For AlH3 (Fd-3m), the share of Al replaced by Ga was sought at which the mean nearest-neighbour distance equals 1.747 Å, within 0.002 Å. The answer was obtained from PET-OMat-S calculations in UPET. The settings at which runs are possible are limited to 0, 25, 50, 75 and 100 %.

A value of 1.731 Å was obtained from the first run, at 25 %. Too low a value was obtained, and one run does not show which way to go. A second run at 0 % gave 1.724 Å. A straight line through the last two results gives about 82 % for the target. The nearest available setting is 75 %, which gave 1.748 Å. The tolerance is met by this value, so the search was concluded.